The aim of this search is to find the biaxial strain in the (001) plane at which the maximum zone-centre phonon frequency without LO shift of KLiTe (P4/nmm) reaches 353.1 cm⁻¹, within 1.0 cm⁻¹. Each setting is checked by a calculation with PBEsol in SIESTA. Calculations are limited to a fixed set of settings, namely -2, -1, 0, +1 and +2 %.

Starting at 0 %, the workflow obtains 349.2 cm⁻¹. As the result is too low and the direction of change is not yet known, the workflow tries −1 % next and obtains 353.5 cm⁻¹. The result is within the tolerance, so the workflow accepts it and stops the search.